Among 11 crystals that contain beryllium, a crystal with a band gap of 0.85 eV (tolerance 0.20 eV) is sought. Candidates are calculated one after the other with PBEsol using GPAW 26.7.0. The crystal structures were relaxed beforehand with PBE. Known values of the mean atomic mass are given for all candidates in the following table.

\begin{tabular}{lr}
\hline
candidate & mean atomic mass (u) \\
\hline
Be2TeS (P-4m2) & 44.4 \\
ZnBeSe2 (I-42d) & 58.1 \\
CsBe2BO3F2 (R32) & 27.5 \\
Be2CdHgSe4 (P3m1) & 80.9 \\
BeAl2O4 (Pnma) & 18.1 \\
Zn3Be2Te3Se2 (R3m) & 75.5 \\
LiBe2GePb (P4/nmm) & 61.0 \\
ZnBe2Al2Ni (Pm) & 32.7 \\
LiBe2GeSn (P4/nmm) & 43.3 \\
ZnBeO2 (Cm) & 26.6 \\
ZnBeS2 (I-42d) & 34.6 \\
\hline
\end{tabular}

In earlier results for crystals that contain beryllium, the mean atomic mass and the band gap mostly change in opposite directions: a higher mean atomic mass is accompanied by a smaller band gap. The choice of candidates follows this trend. A first calculation is made for ZnBeSe2, giving 2.27 eV. Too high a value calls for a higher mean atomic mass, and Zn3Be2Te3Se2, with 75.5 u, is calculated next, yielding 0.74 eV. This crystal is accordingly taken as the one that was looked for, and no further crystals are examined.